### Search among crystals of space group I4/mmm for a target minimum direct gap

This section records a search among 11 crystals of space group I4/mmm for one with a minimum direct gap of 2.18 eV, within 0.09 eV. Each candidate was calculated in turn with PBEsol in Quantum ESPRESSO.

Values of the formation energy from earlier calculations are available for all candidates. They are listed here.

| candidate | formation energy (eV/atom) |
|---|---|
| YSc2GaN4 | -1.4481 |
| Li2SiN2 | -0.4138 |
| Mg4ZnO5 | -2.5038 |
| K2Na2I2O | -1.3453 |
| Ba4ZrHfTi2O12 | -3.3209 |
| K2SrTa2O7 | -2.8282 |
| Ba3Y2O6 | -3.0334 |
| K2Na2Cl2O | -1.5107 |
| SnPb4Te5 | -0.3552 |
| Cu3BrCl2 | -0.2244 |
| Pb5Te4S | -0.3781 |

For crystals of space group I4/mmm, earlier results indicate that a higher formation energy mostly goes with a smaller value of minimum direct gap, and I chose the candidates with this in mind.

For the first candidate, SnPb4Te5, the minimum direct gap is 0.37 eV.

The result lies below the target, so the next candidate was Mg4ZnO5, with a lower formation energy of -2.5038 eV/atom. Its result is 3.64 eV.

The linear estimate from the last two results is a formation energy of about -1.5445 eV/atom. Among the remaining crystals, K2Na2Cl2O with -1.5107 eV/atom is nearest, and its result is 1.17 eV.

I made three runs in total and did not find the crystal I was looking for. By the rule behind the search and the values obtained, its formation energy should lie between -2.5038 eV/atom and -1.5107 eV/atom. None of the candidates left untried falls in that window. The nearest value came from K2Na2Cl2O, with 1.17 eV.